Finding a set elastic constant C12 among crystals that contain phosphorus

Aim: find which of 14 crystals that contain phosphorus has an elastic constant C12 of 38.0 GPa, within 3.0 GPa. The elastic constant C12 is calculated with MACE-MPA-0 in MACE 0.3.16, one candidate at a time.

Earlier calculations give the mean nearest-neighbour distance of each candidate. The table lists them.

```
candidate            mean nearest-neighbour distance (Å)
Al2Ga2PN3 (P3m1)                                    1.99
In4As3P (I-42m)                                     2.62
InAg5PO6 (P312)                                     2.02
Ga5As2P3 (R3m)                                      2.41
Mg4PbSb2P2 (P4/mmm)                                 2.69
GaIn5As5P (P3m1)                                    2.62
Al4GaAs4P (R3m)                                     2.45
Y2PTe2O (P-3m1)                                     2.66
LaCuPS (P4/nmm)                                     2.67
BaTaPO2 (P4/mmm)                                    2.36
YPbPO (P4/mmm)                                      2.66
Ga6As3P2N (P3m1)                                    2.32
GaIn4As4P (I-4m2)                                   2.61
V6PN2 (P-31m)                                       2.01
```

Among crystals that contain phosphorus, a larger mean nearest-neighbour distance mostly goes with a lower elastic constant C12, according to earlier results. We use this to choose the next candidate.

The first candidate, Y2PTe2O, gives 45.5 GPa.

The result is too high. Next is a crystal with a larger mean nearest-neighbour distance: Mg4PbSb2P2, with 2.69 Å. It gives 39.4 GPa.

This crystal meets the target. The search is complete.